Runs with LDA in CP2K 2026.2 are used to find the biaxial strain in its plane at which the film height of Bi2BrClO2 (single layer) equals 5.587 Å within 0.010 Å. Calculations are available only at the following settings: -2, -1, 0, +1 and +2 %.

A first calculation at 0 % yields 5.448 Å. This is too low, and one run does not show which way to go. A second run at +1 % gives 5.377 Å. From the last two runs, a linear estimate gives about -2.0 %. The closest available setting, -2 %, yields 5.594 Å. This lies within the tolerance of the target, so the search ends after three runs.